Using MACE with MACE-MPA-0+D3(BJ), I determine which of 9 films with (11-20) faces has a surface energy of 2.3 J/m², to within 0.1 J/m², by calculating one candidate after another.

Before starting, I collect the known mean nearest-neighbour distance of each candidate from earlier calculations in a table.

```
candidate         crystal structure   film  mean nearest-neighbour distance (Å)
GaAlAs2(11-20)                 P3m1  8.1 Å                                2.441
CdHgSeS(11-20)                 P3m1  8.6 Å                                2.559
GaP(11-20)                 wurtzite  7.8 Å                                2.330
GaAlN2(11-20)                  P3m1  7.8 Å                                1.870
InP(11-20)                 wurtzite  8.4 Å                                2.525
Ga4CdSb4S(11-20)                R3m  4.3 Å                                2.550
In5As3P2(11-20)                 R3m  6.4 Å                                2.577
InCuO2(11-20)              P6_3/mmc  8.4 Å                                1.917
Al4GaSb5(11-20)                 R3m  8.7 Å                                2.646
```

Guide for the search: among films with (11-20) faces, earlier results show that a larger mean nearest-neighbour distance mostly comes with a lower surface energy.

I start with InCuO2(11-20). Its surface energy comes out as 1.1 J/m². Since the result falls short of the target, I choose GaAlN2(11-20), with a smaller mean nearest-neighbour distance of 1.870 Å. It yields 2.3 J/m². With this crystal the target is met, and I end the search after two runs.